# On the strain along [100] under uniaxial stress at which Si (C2/m) attains a set band gap

Target: a band gap of 0.282 eV for Si (C2/m), within 0.005 eV, reached by adjusting the strain along [100] under uniaxial stress. Each run is an optB88-vdW calculation in SIESTA 5.4.2. Structures were relaxed beforehand with PBEsol, not with the method used here. Only the settings 0, +1.2, +2.4 and +3.6 % can be used for runs.

First, +1.2 % is tried, giving 0.326 eV. The result exceeds the target. To learn the direction, a second run is made at +3.6 %. It gives 0.375 eV. The last two runs, joined by a straight line, point to about −1.0 %. At 0 %, the nearest available, 0.281 eV is obtained. The target is reached within the tolerance, and the search is stopped.